The question is which share of Ti replaced by V brings the density of states near the Fermi level of TiS2 (rutile) to 0.66 states/eV per atom, within 0.02 states/eV per atom. Calculations with r2SCAN in GPAW 26.7.0 answer it. Runs are possible only at 0, 25, 50, 75 and 100 %.

The search starts at 100 %. The result is 0.80 states/eV per atom. The first setting lay at the edge of the range. The resulting value was too high. The search could only continue in one direction. It continued with 75 %. The value there is 0.66 states/eV per atom. This is within the tolerance. The search ends.